### Setting the strain normal to the plane of ZnIn2Se4 (Aem2) by varying the biaxial strain in the (001) plane

Calculations with PBEsol in VASP are used to find the biaxial strain in the (001) plane at which ZnIn2Se4 (Aem2) has a strain normal to the plane of 2.42 %, to within 0.20 %. Calculations are available for -2.4, -1.2, +1.2 and +2.4 % only.

Starting at +1.2 %, a value of -1.25 % is obtained.

It is known that a crystal that is stretched in a plane usually gets thinner across it. As the current value is too low, -1.2 % is run next and gives 1.23 %.

From the last two runs, a straight line suggests about -2.4 %. The closest setting available is -2.4 %, which yields 2.44 %.

The target is thus met within the tolerance after three runs.